TiNbAl6 (C2/m): adjusting biaxial strain in the (100) plane to reach a required volume per atom

We seek the biaxial strain in the (100) plane for which the calculated volume per atom of TiNbAl6 (C2/m) equals 16.156 Å³ within 0.050 Å³. All runs use rev-vdW-DF2 in CP2K. The setting can take only the values -2, -1, 0, +1 and +2 %, and each run uses one of these.

A first calculation at 0 % gives 15.916 Å³. Result so far: too low. Physical basis for the next step: stretching a crystal usually gives it more volume. Next setting: +1 %, giving 16.177 Å³.

This meets the target of 16.156 Å³ within the tolerance. The search is complete. By interpolation, 16.156 Å³ itself corresponds to about +0.92 %.